Question: at which biaxial strain in the (001) plane does the mean nearest-neighbour distance of WSeS (Pm) reach 2.4300 Å, within 0.0010 Å? We answer it with calculations using PBE+D3(BJ) in VASP 6.6.1. The available settings are -3.6, -2.4, -1.2 and 0 %. There are no runs at any other setting.

The first calculation, at 0 %, yields 2.4497 Å. We know that stretching a crystal usually moves its atoms apart. With the current value too high, that points to -1.2 %, and the run there gives 2.4428 Å. On a straight line through the last two results, the target sits at about -3.4 %. At -3.6 %, the nearest setting, we get 2.4303 Å. Inside the tolerance. The search finishes after three runs.